### Protocol: the strain along [100] under uniaxial stress needed for a target mean nearest-neighbour distance of In3SbAsP (Pm)

Aim: the strain along [100] under uniaxial stress that brings the mean nearest-neighbour distance of In3SbAsP (Pm) to 2.6175 Å, within 0.0005 Å. Method: r2SCAN in VASP. My calculations are restricted to the settings -3.6, -2.4, -1.2 and 0 %, so I cannot evaluate any value in between.

At -1.2 %, the first calculation yields 2.6213 Å. The last run left the value too high. Given that stretching a crystal usually moves its atoms apart, the next setting should be -3.6 %. With it I get 2.6146 Å.

The linear estimate from the last two runs is about -2.6 %. The closest setting is -2.4 %. It gives 2.6178 Å. This is close enough to 2.6175 Å, so no further run is needed.